**Screening crystals of space group P-4m2 for a required bulk modulus**

This search covers 10 crystals of space group P-4m2. The goal is a bulk modulus of 73.2 GPa within 4.0 GPa, and candidates are calculated one after another using GFN1-xTB in tblite 0.8.0. From earlier calculations, the volume per atom of each candidate is already known:

| candidate | volume per atom (Å³) |
|---|---|
| Al2AsP | 21.448 |
| Be4Te3Se | 20.386 |
| GaAlAs2 | 22.805 |
| Al4As3P | 21.563 |
| SiC3 | 8.207 |
| In2AsP | 27.240 |
| Ga2AsP | 23.177 |
| SiGe2Sn | 25.241 |
| B2AsP | 12.533 |
| GaInP2 | 24.064 |

In earlier results for crystals of space group P-4m2, candidates with a larger volume per atom mostly showed a lower bulk modulus. That trend guides the selection here.

First up is SiC3, with a calculated bulk modulus of 314.3 GPa. To bring the value down toward the target, we try a larger volume per atom. SiGe2Sn, at 25.241 Å³, gives 72.5 GPa. This crystal falls within the tolerance of the target, so the search ends with it.